The aim is to find the strain along [001] under uniaxial stress at which the density of Ba2HfO4 (I4/mmm) reaches 7.27 g/cm³, within 0.01 g/cm³. Calculations with PBE in SIESTA are used to answer this. Runs can be carried out at -3, -2, -1 and 0 %, and at no other settings.

For the first run, at 0 %, the value obtained is 7.16 g/cm³. It is known that stretching a crystal usually lowers its density. With the current value too low, the search therefore continues at -1 %, where the result is 7.20 g/cm³. Drawing a straight line through the two most recent results puts the target near -2.7 %. The closest setting that can be used, -3 %, yields 7.27 g/cm³. The result is close enough to the target value of 7.27 g/cm³, so the search ends after three runs.

All calculations made in the course of the search appear in the following table, in chronological order.

| strain (%) | density (g/cm³) |
|---|---|
| 0 | 7.16 |
| -1 | 7.20 |
| -3 | 7.27 |